Choosing a crystal with a set longitudinal speed of sound from a group of crystals that contain lithium

This search looked for a crystal among 15 crystals that contain lithium with a longitudinal speed of sound of 5.03 km/s, within 0.10 km/s. The longitudinal speed of sound was computed one candidate at a time, with MACE-MPA-0 in MACE 0.3.16. Before the search, the mean nearest-neighbour distance of each candidate was collected from earlier calculations:

| candidate | structure | mean nearest-neighbour distance (Å) |
|---|---|---|
| Li2HgSiSe4 | I-42m | 2.42 |
| Li6SeC | P-6m2 | 2.23 |
| LiTaNbAgO6 | R3 | 1.99 |
| LiTaTeO6 | Imma | 2.02 |
| Li2HgSiTeSe3 | Cc | 2.45 |
| Li2GeSnN2O2 | Pc | 1.88 |
| Li2Ga2CdSn | R3m | 2.73 |
| Li2ZnSiSe2S2 | C2 | 2.29 |
| Li2Al2SeS3 | C2 | 2.34 |
| Li2TaNbO6 | R-3 | 2.00 |
| LiCuPt2O6 | R32 | 1.90 |
| Na3LiO2 | Ibam | 2.17 |
| Li16Ta2P8O | R-3 | 2.35 |
| Li3In | Fm-3m | 2.90 |
| LiInGe | half-Heusler | 2.76 |

For crystals that contain lithium, earlier results had shown that a larger mean nearest-neighbour distance mostly went with a lower longitudinal speed of sound. The next candidate was chosen with this in mind.

For the first candidate, Li2HgSiTeSe3, the longitudinal speed of sound was 3.03 km/s. This was too low, so a crystal with a smaller mean nearest-neighbour distance was chosen next: LiCuPt2O6, whose mean nearest-neighbour distance was 1.90 Å. It gave 5.04 km/s. This was the crystal that was being looked for, so the search ended.